H4C9N2O (C2/m): pressure required for a target effective hole mass

The effective hole mass of H4C9N2O (C2/m) is to be brought to 1.712 mₑ (tolerance 0.006 mₑ) by varying the pressure. Each run uses rVV10 in VASP. Settings that can be run are limited to 0, 0.5, 1, 1.5 and 2 GPa.

First run at 0 GPa: 1.842 mₑ. The starting setting was the end of the available range, and its value was too high. The search can move in one direction only. Next: 1 GPa, giving 1.753 mₑ. The last two runs, joined by a straight line, put the target near 1.46 GPa. At 1.5 GPa, the nearest setting, the result is 1.726 mₑ. Same direction, further: run at 2 GPa, giving 1.694 mₑ. 1.5 GPa and 2 GPa are adjacent settings. The target 1.712 mₑ lies between their results, but neither is within tolerance. Closest: 1.5 GPa, with 1.726 mₑ. Linear interpolation between the two reaches the target at about 1.72 GPa.